The task is to find which of 14 crystals of space group I4/mmm has a Debye temperature of 360.3 K, within 10.0 K. The Debye temperature is calculated one candidate at a time with PET-OMat-S in UPET 0.3.1. The table below lists the volume per atom for each candidate, as known from earlier calculations.

| candidate | volume per atom (Å³) |
|---|---|
| CoSi2 | 12.078 |
| YGa2Pt2 | 18.419 |
| TiCo2Si2 | 12.851 |
| Zr2Hf2NbN5 | 11.735 |
| ThCr2Si2 | 17.204 |
| Co4NiSi10 | 12.851 |
| Cr2Ga | 12.606 |
| In8CoCuPd2 | 21.595 |
| K3Fe2Cl7 | 26.018 |
| YSc2N3 | 12.691 |
| Li2In5Ag | 22.065 |
| HfAl3 | 17.154 |
| BaMnPb2 | 33.817 |
| Ni2RuSi6 | 13.941 |

For crystals of space group I4/mmm, earlier results suggest a trend: the volume per atom and the Debye temperature tend to move in opposite directions, so those with a larger volume per atom mostly have a lower Debye temperature. This guides which one to pick. For the first run I took Zr2Hf2NbN5, and the result is 518.6 K. The result is above the target. I therefore moved to a crystal with a larger volume per atom, namely ThCr2Si2 (17.204 Å³), which gives 365.0 K. This crystal is the answer, since its result is within the tolerance of the target.